Which share of P replaced by As gives AlP (zinc blende) a density of 2.3 g/cm³, to within 0.1 g/cm³? Runs with LAK in VASP settle the question. Only the settings 0, 25, 50, 75 and 100 % are available for runs.

At 50 %, the first calculation yields 3.0 g/cm³. That is too high, and one run does not show which way to go, so the second run uses 25 %. It gives 2.7 g/cm³. Still short of the target, you push on to 0 %. The result is 2.3 g/cm³. That meets the target within the tolerance. The search ends here, after three runs.